I want the biaxial strain in the (001) plane at which AlP (zinc blende) has a mean nearest-neighbour distance of 2.344 Å, to within 0.002 Å. The runs are PBEsol calculations in Quantum ESPRESSO 7.5. The settings available to me are -4.5, -3, -1.5 and 0 %, and no others.

Starting point: −1.5 %, giving 2.356 Å. The value so far is too high. Since stretching a crystal usually moves its atoms apart, I moved to −4.5 %, which gives 2.333 Å.

From a straight line through the last two runs the target should lie at about −3.1 %. At −3 %, the closest I can use, I get 2.345 Å. This is close enough to 2.344 Å, and the search ends.